### On the density of crystals of space group R-3m and the search for a target value

Among 15 crystals of space group R-3m, we seek one with a density of 10.32 g/cm³ within 0.40 g/cm³. The density is calculated for one candidate at a time with PBE in GPAW 26.7.0.

The following table gives the known mean atomic mass for all candidates.

```
candidate,mean atomic mass (u)
NaYS2,44.00
Ba3Cr2O8,49.54
CaLi4CdGe2,40.69
HfNbC2,73.85
Li4GaBSb2,43.98
Li2ScTaCo4,59.44
AlAs,50.95
Hf2CN,95.75
ScInN2,46.95
RbYS2,59.62
NbCrC2,42.23
KYS2,48.03
TaWC2,97.20
CdPbTe2,143.70
CoCu,61.24
```

The choice of the next candidate is informed by earlier results for crystals of space group R-3m, in which the density tends to be higher where the mean atomic mass is higher.

1. For the first candidate, Hf2CN, the calculation yields 13.01 g/cm³.
2. This result is too high, so a crystal with a lower mean atomic mass is chosen next: HfNbC2, with a mean atomic mass of 73.85 u. It gives 10.34 g/cm³.

With this result, the desired crystal has been found after two runs in total.